At what biaxial strain in the (001) plane does K4Li2AsP (Amm2) have a minimum direct gap of 1.080 eV, within 0.010 eV? PBE+D4 runs in VASP 6.6.1 are used to find out. Before these calculations, all structures had been relaxed with PBE. Runs are possible only at -3, -1.5, 0, +1.5 and +3 %.

Starting at 0 % yields 0.989 eV. Too low so far. With a single point the direction is unknown, so +1.5 % is tried next, giving 0.929 eV. Moving that way was a mistake. A run at -1.5 %, on the other side, yields 1.047 eV. A straight line through the last two runs reaches the target near -2.3 %. The nearest available setting is -3 %, which gives 1.105 eV. No setting hits the target. -3 % and -1.5 % are neighbours, and 1.080 eV lies between their results, but neither result is within the tolerance. Closest is -3 %, with 1.105 eV. A straight line between the two reaches 1.080 eV at about -2.4 %.